Which of 12 crystals that contain aluminium attains a Debye temperature of 533.8 K, within a tolerance of 20.0 K? Candidates are calculated in turn, at the PET-MAD-S 1.6+D3(BJ) level in UPET.

The mean nearest-neighbour distance of every candidate is already known from previous calculations. The values are as follows.

| candidate | mean nearest-neighbour distance (Å) |
|---|---|
| GaAlAs2 (P3m1) | 2.4442 |
| Al2BAsP2 (P3m1) | 2.2155 |
| Al5GaN6 (P31m) | 1.8867 |
| AlSb (wurtzite) | 2.6620 |
| GaAlN2 (P3m1) | 1.9040 |
| Al2AsP (R3m) | 2.3845 |
| Al4GaSb5 (R3m) | 2.6570 |
| AlGaIn4As6 (Cm) | 2.5048 |
| Al6As5P (P3m1) | 2.4248 |
| Al5SbAs3P (Imm2) | 2.4548 |
| Al2In2SbAsP2 (Pmm2) | 2.4800 |
| GaAlP2 (P3m1) | 2.3537 |

The choice is guided by earlier results for crystals that contain aluminium, in which the Debye temperature is mostly lower where the mean nearest-neighbour distance is larger.

The first candidate is AlGaIn4As6, whose Debye temperature comes out at 264.4 K. This is too low, so a crystal with a smaller mean nearest-neighbour distance is taken next: Al2BAsP2, whose mean nearest-neighbour distance is 2.2155 Å. It gives 543.6 K. This is the crystal that was looked for, and no further candidates need be examined.